At which pressure does the lattice parameter a of NaYZr2O6 (Amm2) come to 8.2293 Å, within 0.0040 Å? This was determined from r2SCAN+D3(BJ) calculations in the unnamed plane-wave code. Within this study, runs can be made at 0, 1.5, 3 and 6 GPa and at no other setting.

Starting from 1.5 GPa, we obtain 8.2075 Å.

At this stage the result was too low. It is known that pressure usually shortens the lattice parameters, so 0 GPa was chosen next, giving 8.2275 Å.

The result agrees with the target of 8.2293 Å within the tolerance, so the search stopped here.